## Screening crystals that contain aluminium for a specified net spin moment per atom

This record addresses the following question: which of 10 crystals that contain aluminium has a net spin moment per atom of 0.176 μB, within 0.020 μB? The net spin moment per atom is calculated for one candidate at a time with r2SCAN in VASP 6.6.1. Structural relaxation was carried out separately, with PBE, before the properties were computed.

Each candidate's density of states near the Fermi level has already been calculated. The values are given in the table below.

```
candidate,DOS within 0.2 eV of the Fermi level (states/eV per atom)
Al2CoNi (P4/mmm),0.3
AlCo3 (P-6m2),0.7
YTiAl2O6 (P-3m1),0.2
Al2Co (CdI2 type),0.5
TiAlCoPt (Pmmm),0.4
Al4CoRhIr2 (P4/mmm),0.2
AlFe2W (Heusler),0.7
VAl2BiO6 (R3),0.5
Al3CoPtRu (P4mm),0.3
Mn2Al4NiAg (Pmmm),0.4
```

For crystals that contain aluminium, earlier results indicate that density of states near the Fermi level and net spin moment per atom mostly rise together. Candidates with a higher density of states near the Fermi level are therefore expected to have a larger net spin moment per atom.

The search starts with Mn2Al4NiAg, which gives 0.697 μB. As the result exceeds the target, the next candidate should have a lower density of states near the Fermi level. YTiAl2O6, with 0.2 states/eV per atom, yields 0.100 μB. Since the result is below target, Al2CoNi is chosen for its higher density of states near the Fermi level of 0.3 states/eV per atom. It gives 0.183 μB. This crystal is the one that was sought, and the search ends here.